Which of 11 crystals of the WC type has a maximum zone-centre phonon frequency without LO shift of 205.77 cm⁻¹, within 20.00 cm⁻¹? We calculate the maximum zone-centre phonon frequency without LO shift of one candidate at a time with PBEsol in VASP.

Each candidate's bulk modulus comes from earlier calculations and appears in the table below.

```
candidate  bulk modulus (GPa)
YTe                      66.2
MoB                     274.9
WB                      306.5
ZrHf                    106.6
CoCu                    191.7
TiSe                    129.3
TaP                     216.4
PbTe                     38.6
WGe                     215.2
NbN                     338.7
ZrTe                    105.4
```

The search draws on a trend in earlier results for crystals of the WC type. Those with a higher bulk modulus mostly show a higher maximum zone-centre phonon frequency without LO shift.

The search starts with WGe. Its maximum zone-centre phonon frequency without LO shift is 285.42 cm⁻¹.

Too high. We turn to CoCu, whose bulk modulus is lower at 191.7 GPa, and obtain 276.80 cm⁻¹.

That is too high, so we pick a crystal with a lower bulk modulus: TiSe, with 129.3 GPa. It gives 292.87 cm⁻¹.

The result for TiSe moves away from the target, against the rule of thumb, so the bulk modulus is not all that counts. The search continues. To bring the value down, we try YTe, with a bulk modulus of 66.2 GPa, which is lower. It returns 183.36 cm⁻¹.

On a straight line, the target sits at a bulk modulus around 79.1 GPa. We pick ZrTe, whose bulk modulus of 105.4 GPa comes closest, and obtain 210.56 cm⁻¹.

This is the crystal the search is after, found after five runs.